Which of 8 crystals that contain indium has a Young's modulus of 45 GPa, within 7 GPa? I calculate the Young's modulus with PET-OMat-S in UPET 0.3.1, one candidate at a time.

The table shows the formation energy of the candidates, taken from earlier calculations.

\begin{tabular}{lr}
\hline
candidate & formation energy (eV/atom) \\
\hline
Al2GaIn3N6 (P31m) & -0.45 \\
InCuSeS (C2) & -0.41 \\
AlIn3Ag4Se8 (C2) & -0.47 \\
YSc4InN6 (Cm) & -1.53 \\
AlIn5Sb6 (Cm) & -0.11 \\
AlGaInAs3 (P6\_3mc) & -0.32 \\
Al2In3BN6 (P31m) & -0.35 \\
YScAl8In2N12 (Cm) & -1.22 \\
\hline
\end{tabular}

I choose the next candidate using a trend from earlier results: in crystals that contain indium, a higher formation energy mostly comes with a lower Young's modulus.

First I calculate YScAl8In2N12, which gives 226 GPa.

The result lies above the target. Next I take AlGaInAs3, with a higher formation energy of −0.32 eV/atom, and obtain 81 GPa.

To bring the value down, I go to a crystal with a higher formation energy: AlIn5Sb6 (−0.11 eV/atom). It gives 46 GPa.

That matches the target of 45 GPa, and I stop after three runs.